Finding a target volume per atom among crystals of three elements

Which of 9 crystals of three elements has a volume per atom of 30.0 Å³, within 0.7 Å³? The volume per atom was calculated with LDA in GPAW 26.7.0, one candidate at a time.

For each candidate the mean atomic mass is already known. It is listed here.

```
candidate  structure  mean atomic mass (u)
CrMoS4         P-6m2                 46.03
Al2CuIr        P-6m2                 77.43
Ti2TaAl3      P4/mmm                 59.60
YNbSe4         P-6m2                 82.95
RbYAl8          C2/m                 39.02
RbAuTe      P6_3/mmc                136.68
LaYO3           P3m1                 55.16
MgNi3C         Pm-3m                 42.48
HgZnTe2          R3m                130.29
```

The choice is guided by earlier results for crystals of three elements. In these, crystals with a higher mean atomic mass mostly also have a larger volume per atom.

First in line is RbYAl8. Its volume per atom is 20.7 Å³. That is too low, so a crystal with a higher mean atomic mass comes next: YNbSe4, with a mean atomic mass of 82.95 u. It gives 23.0 Å³. The value falls short, which points to a crystal with a higher mean atomic mass. Next is HgZnTe2 (130.29 u), giving 29.9 Å³. That matches the target of 30.0 Å³, and the search ends with this crystal.